The question here is at which biaxial strain in the (0001) plane the minimum direct gap of ScN (P6_3/mmc) reaches 0.912 eV, within 0.006 eV, and we answer it with LDA calculations in ABINIT. What we have to work with is a fixed set of settings, namely -1.5, -0.75, 0, +0.75 and +1.5 %.

Beginning at 0 %, the result is 0.978 eV.

That's above the target. Since one run can't tell us the direction, we add a run at -1.5 %, which gives 0.915 eV. That is within the tolerance of the target, so the search stops here.